### Volume per atom of CoPt3O6 (Cmmm) as a function of biaxial strain in the (001) plane

The aim of this series of runs is to find the biaxial strain in the (001) plane at which the volume per atom of CoPt3O6 (Cmmm) reaches 10.61 Å³, within 0.01 Å³. Each run is an LDA calculation in SIESTA. Because runs are possible only at -1.5, -1, -0.5 and 0 %, any setting outside this list lies beyond what the data set can address.

The initial run is made at 0 % and gives 10.73 Å³. The result up to here was too high. Given that stretching a crystal usually gives it more volume, the appropriate next setting was -0.5 %, and it gave 10.69 Å³. According to a linear estimate based on the last two runs, the target is reached at about -1.50 %. The nearest available setting is -1.5 %, where the result is 10.60 Å³. This is within the tolerance of the target, so the search ended here after three runs.